## Matching a required gap between filled and empty levels within a set of arsenic-doped crystals

Which of 12 arsenic-doped crystals reaches a gap between filled and empty levels of 1.22 eV within 0.10 eV? I address this with HSE06 calculations in the unnamed plane-wave code, one candidate after another.

For each candidate, earlier calculations provide the change in volume per atom, which I list below.

| candidate | crystal structure | defect | change in volume (%) |
|---|---|---|---|
| Y2O3 | Ia-3 | As-doped, cell of 40 atoms | 2.663 |
| GaSb | zinc blende | As-doped, cell of 32 atoms | 1.159 |
| Cu3PSe4 | I-42m | As-doped, cell of 32 atoms | 1.014 |
| Ca2SnO4 | Pbam | As-doped, cell of 28 atoms | 6.518 |
| Ba3ZnN2O | P4/mmm | As-doped, cell of 28 atoms | 5.146 |
| BaO | NiAs type | As-doped, cell of 48 atoms | 3.635 |
| Al6Ge5 | R-3c | As-doped, cell of 66 atoms | -0.006 |
| BiSeO | I4/mmm | As-doped, cell of 30 atoms | 0.103 |
| ZrSiO4 | I4_1/a | As-doped, cell of 24 atoms | 7.701 |
| AlCuO2 | P6_3/mmc | As-doped, cell of 32 atoms | 4.238 |
| MgGeN2 | Pna2_1 | As-doped, cell of 32 atoms | 5.113 |
| TiZnO3 | R3c | As-doped, cell of 40 atoms | 5.726 |

I guide the selection by a trend seen in earlier results for arsenic-doped crystals: a larger change in volume per atom mostly comes with a larger gap between filled and empty levels.

I start with As-doped ZrSiO4, whose gap between filled and empty levels comes out as 1.61 eV. Too high. A crystal with a smaller change in volume per atom comes next, namely As-doped Ca2SnO4 at 6.518 %, which gives 1.20 eV. This crystal is the one sought, as its value is close enough to 1.22 eV to meet the tolerance.